### Picking a crystal by minimum direct gap among crystals of three elements

I wanted one of 11 crystals of three elements with a minimum direct gap of 7.3 eV, within 0.2 eV. The candidates were calculated one by one with optB86b-vdW in VASP. The crystal structures were relaxed beforehand with a different method, PBEsol.

For each candidate, the mean atomic mass is already available:

| candidate | structure | mean atomic mass (u) |
|---|---|---|
| AlInS3 | R-3c | 47.60 |
| LiCoO2 | R-3m | 24.47 |
| ZnGeO2 | P3m1 | 42.50 |
| HfCdO3 | C2/m | 67.78 |
| FeTeS | Pmn2_1 | 71.83 |
| InAlSb2 | P-4m2 | 96.33 |
| Ru2SiGe | P2_1 | 75.71 |
| Ge2TeS | R3m | 76.23 |
| BeSO4 | I-4 | 17.51 |
| KHCl2 | I4/mcm | 27.75 |
| K3LiGe4 | Pnma | 51.84 |

Looking at earlier results for crystals of three elements, those with a higher mean atomic mass tend to have a smaller minimum direct gap. I used that to pick candidates. Ge2TeS comes first, at 0.4 eV. That's below the target. Next is BeSO4, whose mean atomic mass is lower at 17.51 u, and it gives 7.2 eV. This crystal fits 7.3 eV, which means the search is over after two runs.